### Matching a target effective electron mass within crystals of space group Cm

Which of 11 crystals of space group Cm comes to an effective electron mass of 1.085 mₑ, give or take 0.008 mₑ? To find out, GLLB-SC calculations in GPAW 26.7.0 are run for one candidate at a time. Atomic positions and cells were taken from a prior relaxation with PBE. For each candidate the band gap is already known from earlier calculations, and these values are collected in the following table.

| candidate | band gap (eV) |
|---|---|
| Si3Ge2 | 0.885 |
| Si3Ge3SnC | 0.455 |
| Sb4Te5Se | 0.595 |
| SrZrO3 | 6.798 |
| Ga5InN6 | 2.084 |
| YAl2N3 | 4.008 |
| YAl4GaN6 | 4.725 |
| Al2GaN3 | 4.952 |
| GaInN2 | 1.060 |
| Mg2Hg2TeSe3 | 1.025 |
| ScAl2N3 | 5.854 |

Among crystals of space group Cm, a larger band gap has generally gone together with a larger effective electron mass in earlier results, which helps to decide which candidate to try.

Starting with GaInN2, the calculation gives 0.091 mₑ.

That is too low, so a crystal with a larger band gap is chosen next: ScAl2N3, whose band gap is 5.854 eV. It gives 0.335 mₑ.

Since the result lies below the target, the next candidate should have a larger band gap. The crystal SrZrO3, with 6.798 eV, gives 1.082 mₑ.

With this the result falls inside the tolerance, which identifies the crystal that was looked for.